### Band gap of LaYAl2O6 (I-42m) as a function of strain along [100] under uniaxial stress

For LaYAl2O6 (I-42m), the band gap depends on the strain along [100] under uniaxial stress. Using PBEsol in VASP 6.6.1, we search for the strain along [100] under uniaxial stress that gives 3.548 eV, within 0.007 eV. Consider only -1.6, -0.8, 0, +0.8 and +1.6 %, since runs at any other setting are not possible here.

At 0 %, the calculation yields 3.605 eV. The first value lies above the target. A second run at +0.8 % is needed to find the direction, and it yields 3.620 eV. The value moved away from the target, so we turn to −1.6 % on the other side. The result is 3.488 eV. A linear estimate based on the last two runs gives about −0.51 %. At −0.8 %, the nearest available setting, the result is 3.551 eV. Since this agrees with the target 3.548 eV within the tolerance, the search stops here.